At which share of Se replaced by S does SiSe2 (Ibam) reach a lattice parameter c of 5.84 Å, within 0.02 Å? PBE+D3(BJ) calculations in VASP answer this. The available settings are 0, 25, 50, 75 and 100 %, and no others.

The run at 75 % comes out at 5.59 Å.

Too low, so a probe at 25 % follows and gives 5.75 Å.

Right direction, not far enough, so 0 % is next: 5.84 Å.

The target of 5.84 Å is met within the tolerance, and the search stops here.